**Search for a target mean nearest-neighbour distance among crystals that contain rhodium**

The aim is to find which of 10 crystals that contain rhodium has a mean nearest-neighbour distance of 2.3697 Å, within 0.0100 Å. The mean nearest-neighbour distance is calculated for one candidate at a time with r2SCAN-L in VASP.

The table below lists each candidate together with its mean atomic mass, which is already known.

| candidate | structure | mean atomic mass (u) |
|---|---|---|
| TiRh | P4/mmm | 75.39 |
| Pt3Rh | Cu3Au type | 172.04 |
| Al3RhIr2 | P4/mmm | 94.72 |
| MnCoRhGe | F-43m | 72.35 |
| Ta3Rh | Pm-3n | 161.44 |
| V7Rh | Im-3m | 57.44 |
| NbRh3 | Cu3Au type | 100.41 |
| Al3Ni2Rh | P4/mmm | 50.21 |
| Cr3Rh | Pm-3n | 64.72 |
| AuRh3 | Cmmm | 126.43 |

In selecting candidates, use was made of the observation that crystals that contain rhodium with a higher mean atomic mass mostly have a larger mean nearest-neighbour distance, according to earlier results.

The search begins with Ta3Rh, which gives 2.6553 Å. The result lies above the target, so Cr3Rh, whose mean atomic mass is lower at 64.72 u, is calculated next. It yields 2.3671 Å. As the result lies within the tolerance, the search ended with this crystal.